Choosing the biaxial strain in the (001) plane that gives AlIn2Sb2P (Cm) a target mean nearest-neighbour distance

Suppose we need AlIn2Sb2P (Cm) with a mean nearest-neighbour distance of 2.637 Å, within 0.001 Å. Which biaxial strain in the (001) plane achieves this? Calculations with PBE in VASP 6.6.1 will tell. Calculations are available only at the following settings: -0.8, 0, +0.8 and +1.6 %.

At 0 %, the first result is 2.646 Å. Recall that stretching a crystal usually moves its atoms apart. The value so far being too high, the next run takes -0.8 %, and the result is 2.637 Å. That value lies close enough to the target of 2.637 Å, and the search stops after two runs.